**Tuning the density of InAlN2 (Cm) by biaxial strain in the (001) plane**

The density of InAlN2 (Cm) is to reach 5.29 g/cm³, within 0.01 g/cm³, by a suitable choice of biaxial strain in the (001) plane. Calculations with MACE-MPA-0 in MACE 0.3.16 find it. The search is restricted to -0.8, 0, +0.8 and +1.6 %, since no other settings can be run.

At 0 %, the first run gives 5.38 g/cm³. Because stretching a crystal usually lowers its density, a result that is too high calls for +0.8 % next. It gives 5.33 g/cm³. The last two runs, joined by a straight line, meet the target at about +1.44 %. At +1.6 %, the nearest setting, the result is 5.29 g/cm³. This lies within the tolerance, so the search ends after three runs.